This entry determines, by calculations with PBE in VASP 6.6.1, the share of Ca replaced by Ba that brings the mean nearest-neighbour distance of Ca3SbN (Pm-3m) to 2.991 Å within 0.020 Å. Only the settings 0, 33.3, 66.7, 83.3 and 100 % may be used for the runs.

The search begins at 33.3 %, which gives 2.745 Å.
Since the result is too low and its trend with the setting is not yet known, a further run follows at 83.3 %, with 2.882 Å.
The previous step moved towards the target without reaching it. Continuing to 100 % yields 2.991 Å.
The result meets the target within the tolerance, and the search stops here, after three runs.